## Finding the share of K replaced by Rb that gives KF (rock salt) the wanted mean nearest-neighbour distance

For KF (rock salt) we search for the share of K replaced by Rb that gives a mean nearest-neighbour distance of 2.679 Å within 0.009 Å. Each run is a PBEsol calculation in VASP 6.6.1. The setup allows runs at 0, 25, 50, 75 and 100 % and at nothing in between.

A first calculation at 100 % yields 2.805 Å. The first run sat at one end of the available range and came out too high, so only settings on one side remain. The next run uses 50 % and gives 2.737 Å. Fitting a straight line to the last two runs gives an estimate of about 7 %. We take 0 %, as close as we can get, and obtain 2.655 Å. The linear estimate from the two latest results is about 15 %. At 25 %, the nearest available setting, the result is 2.699 Å. The search ends without a match. The target of 2.679 Å lies between the results for 0 % and 25 %, which are neighbouring settings, but neither result is within the tolerance. The closer one is 25 %, with 2.699 Å. A straight line between the two results reaches the target at about 14 %.